## The strain along [100] under uniaxial stress that brings Ge2SiN4 (P2_1/m) to a chosen minimum direct gap

Which strain along [100] under uniaxial stress puts the minimum direct gap of Ge2SiN4 (P2_1/m) at 4.25 eV, allowing 0.01 eV either way? Runs with HSE06@PBE in GPAW 26.7.0 provide the answer. The atomic positions and cells come from an earlier relaxation with PBEsol. Runs were possible at a fixed set of values, namely -2, -1, 0, +1 and +2 %.

The search begins at 0 %, which gives 4.31 eV.

The result lies above the target. A second run, at +2 %, is needed to find the direction. It yields 4.19 eV.

By a linear estimate, the target lies near +1.0 %. The next run uses the closest setting, +1 %. It returns 4.26 eV.

It lies within the tolerance of the target. No further run is needed.